Calculations with HSE06 in VASP were used to find the pressure giving AgInTe2 (I-42d) a mean nearest-neighbour distance of 2.7873 Å, within 0.0040 Å. Runs were possible only at the following settings: 0, 1, 2, 3 and 4 GPa.

The first run, at 0 GPa, gave 2.8106 Å. The next setting, 1 GPa, was chosen on the side indicated by the fact that pressure usually brings the atoms closer together, as the value so far was too high. It gave 2.7859 Å. The value lay within the tolerance, which ended the search.